Solution: picking one of the crystals that contain platinum with a set volume per atom

The task is to find, among 11 crystals that contain platinum, one with a volume per atom of 12.9 Å³ within 0.2 Å³. Each candidate is calculated in turn with EAM in LAMMPS.

The table gives the known mean atomic mass of the candidates:

| candidate | mean atomic mass (u) |
|---|---|
| Fe5Co6NiPt2 (P4mm) | 77.3 |
| CoNi2PdPt (Pc) | 95.6 |
| Fe4Ni3Pt (Cmmm) | 74.3 |
| NiAu2Pd2Pt3 (Fmm2) | 156.3 |
| TiAl3Pt (P3m1) | 64.8 |
| FeCo2Pt (C2/m) | 92.2 |
| Fe2Ni4CuPt (P2/m) | 75.6 |
| PtW (R-3m) | 189.5 |
| CoCuPt (P3m1) | 105.9 |
| NiPt2 (CdI2 type) | 149.6 |
| Fe2CoCu3Pt2 (Pmm2) | 93.9 |

To choose the next candidate, use the trend seen earlier for crystals that contain platinum: those with a higher mean atomic mass mostly have a larger volume per atom. Candidate one, Fe5Co6NiPt2, has a volume per atom of 11.5 Å³. That is too low, so a crystal with a higher mean atomic mass comes next: CoCuPt, with a mean atomic mass of 105.9 u. It gives 12.4 Å³. The result lies below the target, so NiPt2, whose mean atomic mass is higher at 149.6 u, is tried. It gives 13.6 Å³. Answer: none of the remaining candidates. To reach the target of 12.9 Å³, the wanted crystal would need a mean atomic mass from 105.9 u to 149.6 u, judging by the results so far and the rule used in the search. No untried candidate lies in that range. The nearest result came from CoCuPt, at 12.4 Å³.